Using CHGNet 0.3.0 in the chgnet package, we calculate the Young's modulus of 12 crystals that contain nitrogen, one at a time, until we find one at 141 GPa within 7 GPa.

Here are the values of volume per atom for the candidates, known from earlier calculations.

```
candidate  structure  volume per atom (Å³)
ZnSnN2          P3m1                14.081
Ga4As3N        P-43m                20.560
GaN         wurtzite                11.674
Si3N4         P6_3/m                10.649
WN           WC type                10.402
GaInN2        Pmn2_1                13.681
Ta3SbN4O4         Cm                13.927
InAlN2        Pmn2_1                13.062
AlN         wurtzite                10.625
ReMoN2O2          Pc                10.676
AlN        rock salt                 8.396
ScIn3N4          R3m                15.776
```

Among crystals that contain nitrogen, a larger volume per atom usually goes with a lower Young's modulus, according to earlier results. This helps us decide which candidate to try next. The search opens with Ga4As3N, whose calculated Young's modulus is 28 GPa. The value lies below the target, so we turn to ScIn3N4, whose volume per atom of 15.776 Å³ is smaller. It comes out at 68 GPa. We are too low, which points to a crystal with a smaller volume per atom. With 13.062 Å³, InAlN2 fits, and it gives 140 GPa. So this crystal is the one we were searching for, and we can stop here.